The question is which of 10 crystals of space group P-6m2 that contain germanium reaches a maximum atomic spin moment of 2.572 μB, within 0.070 μB. I compute the candidates one by one with PBEsol in Quantum ESPRESSO 7.5. The density of states near the Fermi level of each candidate is known from earlier calculations and is listed below.

\begin{tabular}{lr}
\hline
candidate & DOS within 0.2 eV of the Fermi level (states/eV per atom) \\
\hline
MnGa2GeO6 & 0.14 \\
VPt4Ge & 0.90 \\
Mn2CoRuGe2 & 0.70 \\
VCo2Ir2Ge & 0.92 \\
Mn2CoRhGe2 & 0.68 \\
Mn3Fe3Ge2 & 0.87 \\
VPd4Ge & 0.96 \\
Mn2ZnCoGe2 & 0.58 \\
Mn2CoIrGe2 & 0.70 \\
Mn3Fe3GeSn & 0.83 \\
\hline
\end{tabular}

Among crystals of space group P-6m2 that contain germanium, those with a higher density of states near the Fermi level have mostly shown a smaller maximum atomic spin moment in earlier results. I relied on this when selecting candidates. Starting with MnGa2GeO6, I obtain a maximum atomic spin moment of 3.364 μB. The result is too high. I move to a higher density of states near the Fermi level and try Mn2ZnCoGe2 (0.58 states/eV per atom), which gives 2.591 μB. So this crystal is the one I was looking for, found after two runs.